This search looked for a crystal among 9 crystals of two elements whose refractive index was 2.05 to within 0.02. Each candidate was calculated separately with r2SCAN+D3(BJ) in the unnamed code.

The following values of minimum direct gap, one per candidate, came from earlier calculations.

| candidate | minimum direct gap (eV) |
|---|---|
| AlN (wurtzite) | 4.96 |
| TiO2 (I4_1/amd) | 2.88 |
| GeO2 (rutile) | 2.60 |
| La2S3 (P-3m1) | 2.65 |
| ZrO2 (P4_2/nmc) | 4.72 |
| La2Se3 (P-3m1) | 2.21 |
| MgO (rock salt) | 5.84 |
| La2O3 (P-3m1) | 4.35 |
| ZnS (P6_3mc) | 2.81 |

For crystals of two elements, earlier results indicated that refractive index mostly fell as minimum direct gap rose, with a larger minimum direct gap giving a lower refractive index. Candidates were chosen accordingly.

For the first candidate, MgO, the calculated refractive index was 1.73. Since the last result fell short of the target, La2O3 was tried next, as its minimum direct gap of 4.35 eV was smaller. It gave 2.11. A straight line through the last two results put the target at a minimum direct gap of about 4.59 eV. Of the remaining candidates, ZrO2 came nearest, with 4.72 eV, and it gave 2.25. Contrary to the rule of thumb, ZrO2 moved the result away from the target. This showed that minimum direct gap alone did not decide the outcome, and the search went on. Being too high, the value called for a crystal with a larger minimum direct gap. AlN, at 4.96 eV, was chosen and gave 2.05. This crystal was accepted as the one sought, which ended the search.